## Search for the share of Pb replaced by Ba that yields a specified mean nearest-neighbour distance in PbF2 (fluorite)

The aim is to identify the share of Pb replaced by Ba for which the mean nearest-neighbour distance of PbF2 (fluorite) equals 2.5586 Å to within 0.0060 Å. This is addressed by calculations with UPET 0.3.1 at the PET-OMAD-S level. Runs can be carried out at 0, 25, 50, 75 and 100 % and at no other settings.

The first calculation, at 75 %, gives 2.6083 Å. This value is too high. Since a single run does not show in which direction the setting must be changed, a second calculation is performed at 100 %, which gives 2.6661 Å. The straight line through the two latest values crosses the target at roughly 54 %. Accordingly, 50 % is chosen as the nearest available setting, and 2.5871 Å is obtained.

The last two runs define a straight line that meets the target near 32 %. The closest setting that can be used is 25 %, which gives 2.5725 Å. A straight line through the last two results reaches the target at about 1 %. The nearest available setting, 0 %, gives 2.5544 Å. This is within the tolerance of the target, 2.5586 Å, and the search was ended after five runs.